### Finding the share of In replaced by Al that gives In4SbAs2P (Pmm2) the wanted lattice parameter a

We want to find the share of In replaced by Al at which In4SbAs2P (Pmm2) has a lattice parameter a of 4.4050 Å, give or take 0.0200 Å. To find it, we run PBE in VASP 6.6.1. The set of possible runs is limited to 0, 25, 50, 75 and 100 %.

We start at 75 % and get 4.1845 Å. We're below the target, and from one run we can't see which way to go. The next run, at 25 %, gives 4.3205 Å. That went the right way without reaching the target. Going further, to 0 %, gives 4.4105 Å. So the result falls within the tolerance, and the search is finished after three runs.